13 crystals of space group Fd-3m that contain sulfur are candidates. Target formation energy: −0.9550 eV/atom, within 0.0400 eV/atom. Each is calculated in turn with PBEsol in GPAW. Each candidate with its known mean atomic mass:

```
candidate,mean atomic mass (u)
Pb2SeS,131
NaSnS2,51
CsW2S6,77
Co3S4,44
Ni3S4,43
MnS2,40
WS2,83
SnS2,61
Pt3S4,102
Fe3S4,42
CaMgS2,32
PbSnS2,98
TiS2,37
```

For crystals of space group Fd-3m that contain sulfur, earlier results link a higher mean atomic mass mostly to a higher formation energy, which guides the next choice.

First candidate: CsW2S6, formation energy −0.4704 eV/atom.

The result is too high, so MnS2 follows, its mean atomic mass lower at 40 u. Result −0.5817 eV/atom.

To bring the result down, CaMgS2 was tried, having a lower mean atomic mass of 32 u. It gives −1.8346 eV/atom.

The last two results, joined by a straight line, reach the target at a mean atomic mass of approximately 38 u. The next candidate is therefore TiS2 (37 u), giving −1.3476 eV/atom.

The search ended without a match after four runs. From the results so far and the search rule, the wanted crystal should have a mean atomic mass between 37 u and 40 u, but no untried candidate falls in that range. The closest result was that of MnS2, at −0.5817 eV/atom.